The question is which of 10 crystals of space group I-42d has a density of 3.2 g/cm³, within 0.1 g/cm³. Candidates were calculated one after another with SCAN using VASP.

The following table gives the known mean atomic mass of every candidate.

```
candidate,mean atomic mass (u)
NaGaTe2,87
MgSiN2,20
SiGe2Sn,73
MgHgTe2,120
MgHgSe2,96
MgHgS2,72
SiSnAs2,74
BeSiN2,16
AlAgSe2,73
MgSiAs2,51
```

The selection was guided by earlier results for crystals of space group I-42d, in which a higher mean atomic mass is mostly accompanied by a higher density. The calculation for MgHgS2, taken first, gave 5.0 g/cm³. As the value exceeded the target, BeSiN2, whose mean atomic mass is lower at 16 u, was calculated next and gave 3.3 g/cm³. The result matches the target of 3.2 g/cm³, and the search among the crystals was ended.